At which pressure does the mean nearest-neighbour distance of In2Cu (CdI2 type) reach 2.704 Å, within 0.002 Å? Calculations with PBE+D3(BJ) in CP2K should answer this. Calculations can be done at 0, 1, 2 and 4 GPa and at no other setting.

We start at 0 GPa and get 2.713 Å. We are too high at the moment. Since pressure usually brings the atoms closer together, 1 GPa is the sensible next step. It comes out at 2.704 Å. That is within the tolerance, so the search stops here.